### Selecting by elastic constant C12 among crystals of space group P4/nmm

In this section I look among 9 crystals of space group P4/nmm for one whose elastic constant C12 is 33 GPa, to within 8 GPa. Each candidate was calculated in turn with PET-OMAD-S, using UPET. The following table summarises the mean nearest-neighbour distance of each candidate, taken from calculations carried out earlier.

```
candidate  mean nearest-neighbour distance (Å)
BaIn2                                    3.233
CuW                                      2.567
ZrAg                                     2.874
NbAgSi2                                  2.623
TiWN                                     2.162
WSe3                                     2.339
HfCd                                     3.041
WO3                                      1.834
WS3                                      2.211
```

To choose among the candidates, I rely on a trend seen in earlier results for crystals of space group P4/nmm: where the mean nearest-neighbour distance is larger, the elastic constant C12 is mostly lower.

I began with WS3, for which the elastic constant C12 comes out as 59 GPa.

Since the value exceeds the target, the next candidate should have a larger mean nearest-neighbour distance. I chose CuW (2.567 Å) and obtained 223 GPa.

Against the tendency I had assumed, CuW moves the value away from the target. This shows that the mean nearest-neighbour distance does not determine everything. The search continues. Since the value exceeds the target, the next candidate should have a larger mean nearest-neighbour distance. I chose BaIn2 (3.233 Å) and obtained 14 GPa.

The straight line through the previous two points meets the target at a mean nearest-neighbour distance near 3.172 Å. I chose HfCd, at 3.041 Å, as the nearest remaining candidate and found 35 GPa.

The search is over: this is the crystal that meets the target of 33 GPa.